The aim is the shear strain between [110] and [001] at which KNbO3 (P4mm) has a minimum direct gap of 3.08 eV, to within 0.09 eV. Calculations use r2SCAN in VASP. The choice is limited to 0, +1.8, +3.6 and +5.4 %, since calculations are possible at these settings and at no others.

The first run, at 0 %, gives 2.89 eV.

Since the first run already used an end setting and fell short, the remaining candidates all lie on one side of it. Of these, +3.6 % was tried next and gave 3.35 eV.

Drawing a straight line through the last two results puts the target near +1.5 %. The run at +1.8 %, the nearest setting, gives 3.32 eV.

The search ends without a match. The target of 3.08 eV lies between the results for 0 % and +1.8 %, which are adjacent settings, yet both miss the tolerance. Of the two, 0 % comes closest with 2.89 eV. Linear interpolation puts the target near +0.8 %.